This section finds the biaxial strain in the (0001) plane giving Al4GaAs4P (R3m) a volume per atom of 22.3 Å³, within 0.1 Å³, using GFN1-xTB calculations in tblite. Runs exist for -2, -1, 0, +1 and +2 % only. Other settings are not covered.

The first run, at 0 %, gives 22.0 Å³. The current value is too low. Since stretching a crystal usually gives it more volume, the next setting is +1 %, which gives 22.3 Å³. That lies within the tolerance, so no further runs are made.